Goal: a mean nearest-neighbour distance of 2.690 Å, within 0.030 Å, among 13 crystals of four elements. Candidates are calculated singly with optB86b-vdW in VASP.

The mean atomic mass of each candidate is already known and is listed below.

\begin{tabular}{lrr}
\hline
candidate & structure & mean atomic mass (u) \\
\hline
GaBPN & P-6m2 & 31 \\
MgZr2BrN3 & P4/mmm & 47 \\
AlGaSbAs & R3m & 73 \\
HfTiSe2S2 & P3m1 & 75 \\
AlGaSbP & P3m1 & 62 \\
GaInTeSe & P-3m1 & 98 \\
Ba2RuSnO6 & Fm-3m & 59 \\
CoPtSeO & R3m & 87 \\
TiTaNb2N4 & P4/mmm & 59 \\
MgCd5Te3Se3 & P3m1 & 101 \\
Ga3In3WO12 & R3 & 49 \\
Y2MgCdNi & Cmmm & 75 \\
AlInAsP & P3m1 & 62 \\
\hline
\end{tabular}

Among crystals of four elements, a higher mean atomic mass mostly goes with a larger mean nearest-neighbour distance, as earlier results show. The search uses this to pick candidates.

1. Starting with AlGaSbP, the mean nearest-neighbour distance comes out as 2.455 Å.
2. This is too low, so the next candidate has a higher mean atomic mass: HfTiSe2S2, at 75 u. It gives 2.528 Å.
3. The result is too low. With a higher mean atomic mass of 87 u, CoPtSeO is next and gives 2.066 Å.
4. The rule of thumb fails for CoPtSeO, whose result moved away from the target. The mean atomic mass is therefore not the only thing that counts. Since the value is too low, MgCd5Te3Se3 is tried next because of its higher mean atomic mass of 101 u. Its result is 2.702 Å.

That meets the tolerance. The search ends here after four runs.